**Matching a set band gap among crystals of space group Pm**

Using GLLB-SC in GPAW, candidates from 11 crystals of space group Pm are calculated in turn to find a band gap of 3.99 eV, within 0.20 eV. Relaxation was done separately, with PBE, ahead of these calculations.

Candidates with their known mean atomic mass:

```json
[
  {"candidate": "GeSnTe2", "mean atomic mass (u)": 112},
  {"candidate": "Pb2TeS", "mean atomic mass (u)": 144},
  {"candidate": "Zn2Hg2SeS3", "mean atomic mass (u)": 88},
  {"candidate": "Si3Ge3N8", "mean atomic mass (u)": 30},
  {"candidate": "Ta3VO10", "mean atomic mass (u)": 54},
  {"candidate": "ZrSi5N8", "mean atomic mass (u)": 25},
  {"candidate": "AlGa2InP4", "mean atomic mass (u)": 51},
  {"candidate": "Si5GeN8", "mean atomic mass (u)": 23},
  {"candidate": "TaNb2VO10", "mean atomic mass (u)": 41},
  {"candidate": "AlIn3N4", "mean atomic mass (u)": 53},
  {"candidate": "MgZn7O8", "mean atomic mass (u)": 38}
]
```

In crystals of space group Pm, mean atomic mass is a useful guide, since earlier results mostly pair a higher mean atomic mass with a smaller band gap.

The search begins with GeSnTe2, whose band gap is 0.36 eV. To raise the result, the next crystal has a lower mean atomic mass: MgZn7O8, at 38 u. Its calculation gives 2.65 eV. That is below the target, so the next candidate should have a lower mean atomic mass: Si5GeN8, whose mean atomic mass is 23 u. It gives 6.08 eV. The last two results give a linear estimate of about 32 u for the mean atomic mass. Among the remaining crystals Si3Ge3N8 is closest, at 30 u. It gives 4.92 eV. Si3Ge3N8 gave the closest result, 4.92 eV. By the rule guiding the search and the results so far, the wanted crystal needs its mean atomic mass between 30 u and 38 u. No untried candidate is in that window, so the search stops after four runs.